The maximum zone-centre phonon frequency without LO shift of 10 crystals that contain zirconium is calculated one by one with MACE-MPA-0+D3(BJ) (MACE) until one reaches 791.4 cm⁻¹ within 20.0 cm⁻¹. Listed below: candidates and mean atomic mass (known beforehand).

```
candidate	mean atomic mass (u)
ZrHf3O8 (R-3m)	63
ZrHf2Se5S (P3m1)	97
CsZr2BiO6 (P4/mmm)	62
BaZrAl2O6 (P4/mmm)	38
Ba2ZrPbO6 (Fm-3m)	67
LiZr2BiO6 (P4/mmm)	49
ZrHf2TiS8 (C2/m)	63
CaZrAl2O6 (P4/mmm)	28
SrZrAl2O6 (P4/mmm)	33
Zr3GeO8 (Amm2)	40
```

The choice of candidates relies on earlier results for crystals that contain zirconium, in which a higher mean atomic mass has mostly come with a lower maximum zone-centre phonon frequency without LO shift. Began with ZrHf3O8, which gives 661.4 cm⁻¹. To bring the result up, LiZr2BiO6 is calculated next, with a lower mean atomic mass of 49 u. It gives 790.9 cm⁻¹. This is the crystal sought. Search closed.